### Tuning the strain normal to the plane of Co2NiRuSi8 (R3m) by biaxial strain in the (10-10) plane

This search concerned the biaxial strain in the (10-10) plane needed for Co2NiRuSi8 (R3m) to reach a strain normal to the plane of -1.173 %, within 0.200 %. The strain normal to the plane was calculated with PBE, using VASP. Runs could be performed only at -2, -1, +1 and +2 %.

The search began at -2 %, which gave 2.352 %. The value so far was too high. Since a crystal that is stretched in a plane usually gets thinner across it, the next run used -1 %, which gave 1.127 %. A straight line through the last two runs reached the target at about +0.9 %. The nearest available setting was +1 %, which gave -1.034 %. That value was close enough to -1.173 %, and no further runs were made. In total the search took three runs.